### Adjustment of biaxial strain in the (010) plane to reach a target minimum direct gap in AlIn2Cu3O6 (C2/m)

The search concerns AlIn2Cu3O6 (C2/m) and asks which biaxial strain in the (010) plane brings its minimum direct gap to 0.915 eV, within 0.030 eV. The answer is obtained from PBEsol calculations in VASP 6.6.1. Calculations are available only at 0, +1.5, +3 and +4.5 %.

At 0 %, the starting point, the calculation gives 1.295 eV.

A value that is too high at the very edge of the range leaves only one direction open. Accordingly, +3 % is tried next, with a result of 0.989 eV.

The last step moved the value in the right direction but not far enough. The next run is at +4.5 %, further along, and gives 0.830 eV.

Although 0.915 eV lies between the results for +3 % and +4.5 %, which are adjacent among the available settings, both results lie outside the tolerance. The best available setting is therefore +3 %, with 0.989 eV. Linear interpolation between the two gives approximately +3.7 % as the point where the target would be met.